We look for a crystal with a band gap of 0.897 eV within 0.090 eV among 12 crystals that contain sulfur. Each candidate gets its own PBE+D4 calculation in CP2K. All structures were relaxed with PBEsol before these calculations.

Each candidate comes with a known mean atomic mass, listed below.

| candidate | structure | mean atomic mass (u) |
|---|---|---|
| CsAg3S2 | C2/m | 87 |
| Zn4Te2SeS | Amm2 | 78 |
| CdZnS2 | R3m | 60 |
| BaCu2S2 | I4/mmm | 66 |
| ZnGa2S4 | I-4 | 48 |
| Zn2Hg2Te2SeS | P3m1 | 112 |
| Tl8Te2SeC4S | R3m | 128 |
| ZnS | P6_3mc | 49 |
| Zn4Te2SeS | P1 | 78 |
| Cd6TeSe2S3 | Cm | 88 |
| Zn3SeS2 | Imm2 | 57 |
| Al2Cu2SeS3 | C2 | 45 |

Among crystals that contain sulfur, a higher mean atomic mass mostly goes with a smaller band gap, according to earlier results. This guides our choice of candidates.

The first candidate is Al2Cu2SeS3, and its band gap comes out as 1.456 eV. We need a higher mean atomic mass and take CdZnS2, with 60 u. It returns 1.381 eV. The value lies above the target, so the next candidate has a higher mean atomic mass: Zn4Te2SeS (Amm2) at 78 u, giving 0.941 eV. This meets the target 0.897 eV, so this crystal is the one we look for. The search ends after three runs.